Calculations with r2SCAN in VASP, done for one candidate at a time, are used to find which of 9 films that contain lanthanum has a density of states near the Fermi level of 1.240 states/eV per atom, within 0.030 states/eV per atom. Known values of mean nearest-neighbour distance, from earlier calculations, are collected in the table below for all candidates.

\begin{tabular}{lrrr}
\hline
candidate & crystal structure & film & mean nearest-neighbour distance (Å) \\
\hline
LaCo2B2(100) & I4/mmm & 7.1 Å & 2.122 \\
LaAu2(10-11) & P6/mmm & 13.5 Å & 2.884 \\
La2Sb(100) & I4/mmm & 9.1 Å & 3.257 \\
LaHg2(11-20) & P6/mmm & 12.5 Å & 3.071 \\
KLaNb2O6(100) & I-42m & 11.3 Å & 2.091 \\
LaNiSi2(001) & Cmcm & 6.1 Å & 2.521 \\
LaB6(110) & Pm-3m & 5.8 Å & 1.873 \\
LaInPt(10-10) & P-62m & 19.8 Å & 2.917 \\
LaAu(010) & Cmcm & 5.7 Å & 3.083 \\
\hline
\end{tabular}

Guiding the choice is a trend seen in earlier results for films that contain lanthanum: a larger mean nearest-neighbour distance mostly goes with a higher density of states near the Fermi level.

Starting with LaB6(110), the calculation gives 0.399 states/eV per atom.

With the value below the target, La2Sb(100) is tried next for its larger mean nearest-neighbour distance of 3.257 Å. The result is 1.249 states/eV per atom.

The target of 1.240 states/eV per atom is met within the tolerance by this crystal, and no further candidates are needed.